The task is to find the biaxial strain in the (010) plane at which LaAuO2 (Pnnm) has a density of 8.824 g/cm³, within 0.010 g/cm³. Calculations with r2SCAN, run in VASP, provide the answer. The available runs cover 0, +0.5, +1 and +1.5 % and nothing in between.

We start at 0 % and obtain 8.966 g/cm³.

It is known that stretching a crystal usually lowers its density. With the current value too high, the search moves to +0.5 % and obtains 8.909 g/cm³.

That step went the right way but not far enough, so the next run goes further, to +1.5 %. It gives 8.798 g/cm³.

Since the target falls between the values at +0.5 % and +1.5 %, we try +1 %, which sits between them, and get 8.854 g/cm³.

The search ends without a match. The target, 8.824 g/cm³, falls between the results for +1 % and +1.5 %, two adjacent settings, yet both miss it by more than the tolerance. The nearest result is 8.798 g/cm³, from +1.5 %. Drawing a straight line between the two results puts the target at roughly +1.27 %.